The biaxial strain in the (001) plane that brings the density of VAg3O4 (C2/c) to 6.099 g/cm³ ± 0.010 g/cm³ is sought, using PET-MAD-S 1.6 in UPET 0.3.1. The answer must come from runs at -1.5, 0, +1.5 and +3 %, since these are the only settings that can be computed.

The first run, at +1.5 %, gives 6.189 g/cm³. Stretching a crystal usually lowers its density. As the value is too high, +3 % is the next setting to try. It gives 6.094 g/cm³.

With this result inside the tolerance, the search ends. It took two runs. Between the runs, interpolation gives about +2.92 % for exactly 6.099 g/cm³.